The aim was to find the biaxial strain in the (001) plane at which LaAl2Co (Cmmm) attained a mean nearest-neighbour distance of 2.6462 Å within 0.0010 Å. Calculations were performed with PET-OMat-S in UPET. Only the settings 0, +1, +2 and +3 % were available for the calculations.

A first calculation was performed at +2 % and yielded 2.6597 Å.

The value obtained so far was too high. Since stretching a crystal usually moves its atoms apart, the search moved to +1 %, which gave 2.6528 Å.

A straight line through the last two runs reached the target at about 0.0 %. The nearest available setting, 0 %, gave 2.6463 Å.

This value fell within the tolerance, so the search was concluded after three runs.